Reaching a set volume per atom in SnO2 (rutile) by changing the share of Sn replaced by Zr

The question is at which share of Sn replaced by Zr the volume per atom of SnO2 (rutile) reaches 12.74 Å³, within 0.03 Å³. We answer it with PBEsol calculations in VASP. Only 0, 25, 50, 75 and 100 % are possible settings for a run here.

At 50 % the result is 12.53 Å³. Too low, and with a single point the direction is unclear. A second run at 75 % gives 12.64 Å³. From the last two runs, a straight line gives about 98 %. Closest available is 100 %, which gives 12.73 Å³. That lands within the tolerance around the target 12.74 Å³, and we stop.